Adjusting the band gap of ZnS (zinc blende) by varying the volume per atom

We look for the volume per atom that brings the band gap of ZnS (zinc blende) to 3.93 eV within 0.03 eV, calculating with B3LYP in the unnamed code. Within this protocol, a run can be made at each of 18.543, 19.727, 20.164, 20.516 and 20.91 Å³, and at no setting outside this list.

Run 1 is made at 20.516 Å³. It gives 3.40 eV. The result falls short of the target. With only one run the direction is unclear, so 20.164 Å³ is tried as a second point and gives 3.49 eV.

From the last two results a linear estimate of 18.44 Å³ follows. The nearest available setting to this is 18.543 Å³, which gives 3.94 eV. This value satisfies the tolerance, so the protocol stops at this point.